Exercise: setting the volume per atom of SrPdO2 (P4/mmm) by changing the biaxial strain in the (100) plane

The goal is to find the biaxial strain in the (100) plane that brings the volume per atom of SrPdO2 (P4/mmm) to 14.549 Å³, with a tolerance of 0.030 Å³. Each run is a PBEsol calculation in CP2K. Keep in mind that runs exist for -1, 0, +1 and +2 % only.

The calculation at 0 % comes out at 14.149 Å³.

So far the value is too low. Since stretching a crystal usually gives it more volume, the next run uses +2 %, which gives 14.545 Å³. This is within the tolerance, so the search ends here.